This record follows a search through 8 crystals that contain cadmium for a formation energy of -0.756 eV/atom, within 0.020 eV/atom. Each candidate is calculated in turn with MS1, using VASP. The mean atomic mass of each candidate is already known and is listed below.

```
candidate	structure	mean atomic mass (u)
CdCu2SiTe4	I-42m	97
BeCd3S4	I-42m	59
Zn2Be3CdTe3Se3	P31m	74
Cd2SnPbP4	I-4	84
ZnCd3S4	I-42m	66
Li2CdSiTe4	I-42m	83
TiCdN2	I-42d	47
CdAu2SiTe4	I-42m	131
```

For crystals that contain cadmium, earlier results suggest that a higher mean atomic mass usually comes with a higher formation energy, and the search follows this.

The first candidate is Zn2Be3CdTe3Se3, whose formation energy comes out at -0.570 eV/atom. Since the result exceeds the target, the next choice is ZnCd3S4, whose mean atomic mass of 66 u is lower. It yields -0.674 eV/atom. A straight line through the two latest results meets the target at a mean atomic mass of about 60 u, so the next candidate is BeCd3S4, at 59 u. It yields -0.747 eV/atom. This is the crystal we were looking for, and the search ends here.